Goal: a maximum zone-centre phonon frequency without LO shift of 678 cm⁻¹, within 30 cm⁻¹. Candidates: 10 crystals of three elements. Method: r2SCAN in VASP 6.6.1, one candidate per run. Here is the volume per atom for each candidate, taken from earlier calculations.

| candidate | structure | volume per atom (Å³) |
|---|---|---|
| SrAl2P2 | P6_3/mmc | 22.772 |
| CdPbSe2 | R-3m | 26.102 |
| BaBe2As2 | I4/mmm | 19.841 |
| Al2CO | P-6m2 | 10.392 |
| TiSi3O8 | Pmmm | 8.495 |
| SiSnP2 | P3m1 | 26.792 |
| KCrH3 | cubic perovskite | 11.744 |
| BaCd2P2 | P-3m1 | 25.787 |
| RbCaF3 | cubic perovskite | 17.736 |
| Au3AsS3 | R3m | 22.009 |

Earlier results for crystals of three elements give a useful rule. A larger volume per atom mostly comes with a lower maximum zone-centre phonon frequency without LO shift. So the volume per atom guides the choice. We calculate BaCd2P2 first. It gives 258 cm⁻¹. Too low. We move to a smaller volume per atom and pick RbCaF3, whose volume per atom is 17.736 Å³. This gives 432 cm⁻¹. Since the result is too low, we choose a crystal with a smaller volume per atom. This is KCrH3, at 11.744 Å³. Its result is 1091 cm⁻¹. The search ends here without a match. The results so far and the search rule place the wanted volume per atom between 11.744 Å³ and 17.736 Å³. No untried candidate falls in that range. The closest result is that of RbCaF3, at 432 cm⁻¹.